To find the pressure at which CoNi2B3 (C2/m) has a mean nearest-neighbour distance of 1.8993 Å (within 0.0010 Å), I ran a series of LDA calculations in CP2K. The available settings are limited to 0, 1.5, 3 and 6 GPa, so the answer has to be taken from among these.

At 0 GPa, the calculation gives 1.9067 Å. At this point the result is too high. It is known that pressure usually brings the atoms closer together, so the search moves to 1.5 GPa. This gives 1.9041 Å. A straight line through the last two runs reaches the target at about 4.3 GPa. The nearest available setting is 3 GPa, which gave 1.9016 Å. Since the previous step helped but did not suffice, 6 GPa was tried next and gave 1.8967 Å. Between 3 GPa and 6 GPa, two adjacent settings, the result passes the target of 1.8993 Å, but neither lies within the tolerance. The search therefore concludes without a match. The nearest result is that of 3 GPa, at 1.9016 Å, and a straight line between the two results suggests the target would be reached at approximately 4.4 GPa.